### Among crystals that contain arsenic, one crystal with the wanted maximum zone-centre phonon frequency without LO shift

Calculations with LDA in CP2K are used to identify which of 11 crystals that contain arsenic reaches a maximum zone-centre phonon frequency without LO shift of 374.50 cm⁻¹, within 8.00 cm⁻¹. The candidates are treated one at a time. For each candidate, the volume per atom is already known from previous calculations:

| candidate | volume per atom (Å³) |
|---|---|
| Ga2InAs3 (P3m1) | 24.02 |
| Al4SbAs3 (P3m1) | 23.77 |
| Al2InAs2P (I-4m2) | 23.10 |
| GaAs (R-3m) | 22.49 |
| Ga7AsP6 (R3m) | 20.05 |
| Al4SbAsP2 (Pmm2) | 22.46 |
| BAsN2 (R3m) | 11.85 |
| Al5As2P3 (I-4m2) | 20.90 |
| AlGa2As3 (P3m1) | 22.25 |
| Ga3In2As5 (I-4m2) | 24.31 |
| GaInBiAs (Pmm2) | 28.99 |

Among crystals that contain arsenic, previous calculations indicate that a larger volume per atom usually goes with a lower maximum zone-centre phonon frequency without LO shift. This trend informs which candidate to examine next. The search starts with GaInBiAs, which gives 217.50 cm⁻¹. The last result lies below the target, which points to a crystal with a smaller volume per atom. Ga3In2As5, at 24.31 Å³, produces 268.29 cm⁻¹. Too low, then. Moving to a smaller volume per atom leads to Al4SbAsP2 (22.46 Å³), for which the calculation returns 407.18 cm⁻¹. Linear estimation gives a volume per atom of about 22.90 Å³ for the target. Among the candidates left, Al2InAs2P lies nearest at 23.10 Å³, and its result is 405.51 cm⁻¹. With the value above the target, Al4SbAs3 is chosen for its larger volume per atom of 23.77 Å³. Its result is 382.01 cm⁻¹. The result identifies this crystal as the one sought, which concludes the search.